### A target substitution energy among point defects in crystals that contain tantalum

The question is which of 9 point defects in crystals that contain tantalum has a substitution energy of 4.9 eV, within 0.2 eV. The substitution energy is calculated with r2SCAN in VASP 6.6.1, one candidate at a time.

For reference, the table gives the change in volume per atom of all candidates. The numbers are from earlier calculations.

| candidate | crystal structure | defect | change in volume (%) |
|---|---|---|---|
| TaVC | P-3m1 | Mo-doped, cell of 24 atoms | 0.8 |
| TaWN2 | Pmm2 | As-doped, cell of 24 atoms | 5.2 |
| TaP | I4_1md | Hf-doped, cell of 36 atoms | 0.6 |
| TiTaC2 | R-3m | N-doped, cell of 28 atoms | -0.3 |
| TaNb3As2P2 | Cm | Ti-doped, cell of 24 atoms | -0.2 |
| TaGe2B | P3m1 | Ga-doped, cell of 36 atoms | 0.0 |
| HfTa2Nb2C5 | R3m | N-doped, cell of 30 atoms | -0.1 |
| Ta6C2N | P312 | Se-doped, cell of 27 atoms | 4.3 |
| Ta3SiGe5 | C2 | Nb-doped, cell of 27 atoms | 0.0 |

For point defects in crystals that contain tantalum, earlier data link change in volume per atom and substitution energy. A larger change in volume per atom mostly comes with a higher substitution energy. The search follows this link. Candidate one is N-doped TiTaC2. Its calculated substitution energy is -1.4 eV. This is too low. So a crystal with a larger change in volume per atom is next: As-doped TaWN2, with 5.2 %. It gives 5.0 eV. This crystal reaches 4.9 eV within the tolerance. The search stops here.